Here we search among crystals. There are 8 films that contain manganese to choose from. We want a net spin moment per atom of 1.16 μB (within 0.04 μB). Each calculation uses GPAW with PBE and covers one candidate.

Earlier calculations give the density of states near the Fermi level of each candidate. They are listed below.

| candidate | crystal structure | film | DOS within 0.2 eV of the Fermi level (states/eV per atom) |
|---|---|---|---|
| Mn2WB4(010) | Immm | 7.7 Å | 0.48 |
| MnFe6(100) | C2/m | 4.4 Å | 1.30 |
| Mn2SiGe(100) | P2_1 | 4.6 Å | 0.65 |
| Mn2As(001) | P4/nmm | 12.6 Å | 1.03 |
| Mn3Zn2Al(110) | P4/mmm | 5.8 Å | 0.71 |
| MnGaGe(001) | P4/nmm | 11.7 Å | 0.50 |
| MnAlNiPd(110) | P4mm | 6.3 Å | 0.47 |
| MnNi2Mo(001) | – | 11 Å, Mn at the surface | 1.18 |

Among films that contain manganese, a higher density of states near the Fermi level mostly goes with a larger net spin moment per atom. This guides our choice.

First up: MnAlNiPd(110). We get a net spin moment per atom of 1.04 μB. With the result below the target, the search moved to MnGaGe(001), whose density of states near the Fermi level is higher at 0.50 states/eV per atom, and obtained 0.75 μB. With MnGaGe(001), we got further from the target, not closer. The rule of thumb failed here. Other factors matter besides the density of states near the Fermi level. The search continues. Since the value is too low, a crystal with a higher density of states near the Fermi level is chosen next. This is Mn3Zn2Al(110), with 0.71 states/eV per atom, and it gives 1.54 μB. Draw a straight line through the last two results. It puts the target at a density of states near the Fermi level of about 0.61 states/eV per atom. Of the candidates left, Mn2SiGe(100) comes nearest, at 0.65 states/eV per atom. It gives 1.18 μB. This crystal is the one we were looking for.